One at a time, candidates from 11 crystals that contain lithium are calculated with HSE06@PBE in GPAW, until one shows a minimum direct gap of 5.638 eV within 0.200 eV. Before these calculations, the structures were relaxed with a different method, PBE.

Already available for all candidates is the mean atomic mass, listed here:

```
candidate      structure  mean atomic mass (u)
LiBeAs            P4/nmm                    30
Li8Se3O            Pm-3m                    26
Li2MgSi2O6           R-3                    17
KLi7O4             P-43m                    13
LiBiO3              R-3c                    53
CsLiPb2Cl6        P4/mmm                    77
LiZnN       half-Heusler                    29
RbLiSO4             P6_3                    27
NaLiIr2O4           P2/m                    60
Ba2NaLiSb2         P-62m                    91
LiInTeSe      I2_12_12_1                    82
```

For crystals that contain lithium, earlier results suggest that the minimum direct gap is mostly smaller where the mean atomic mass is higher. The choice of candidates follows this trend.

First, LiBeAs is calculated. Its minimum direct gap is 1.950 eV. Too low, so KLi7O4 is tried next, with a lower mean atomic mass of 13 u. Its result is 5.607 eV. This crystal is the one that was looked for, so the search ends after two runs.